Pressure as a means of setting the lattice parameter a of Li2ScRhO4 (P-3m1)

We seek the pressure at which the lattice parameter a of Li2ScRhO4 (P-3m1) equals 3.14 Å to within 0.01 Å. The calculations use PBEsol as implemented in VASP 6.6.1. Runs are limited to 0, 2.5, 5 and 7.5 GPa, and no intermediate settings are available.

Starting at 0 GPa, we obtain 3.17 Å.

So far the value is too high. It is known that pressure usually shortens the lattice parameters. The search therefore moves to 5 GPa, which gives 3.12 Å.

A straight line through the last two runs reaches the target at about 3.0 GPa. The nearest available setting is 2.5 GPa, which gives 3.14 Å.

With 3.14 Å at 2.5 GPa, the target is reached, and the search stops after three runs.